Finding the biaxial strain in the (100) plane that gives Si (Cmcm) a chosen in-plane stress

We look for the biaxial strain in the (100) plane that brings the in-plane stress of Si (Cmcm) to 4.445 GPa within 0.500 GPa, calculating with r2SCAN+rVV10 in the unnamed plane-wave code. Calculations are available only at the following settings: -3, -1.5, +1.5 and +3 %.

Run 1 is made at −3 %. It gives −6.616 GPa.
The value so far is too low. Since more stretching needs more tensile stress, the next run moves to +1.5 %, which gives 3.038 GPa.
Since the last step fell short, the search continues in the same direction to +3 %, which gives 5.739 GPa.
Settings +1.5 % and +3 % are adjacent, and their results enclose the target of 4.445 GPa. Both miss it by more than the tolerance. The best available choice is +3 %, which gives 5.739 GPa. A straight line between the two points crosses the target near +2.3 %.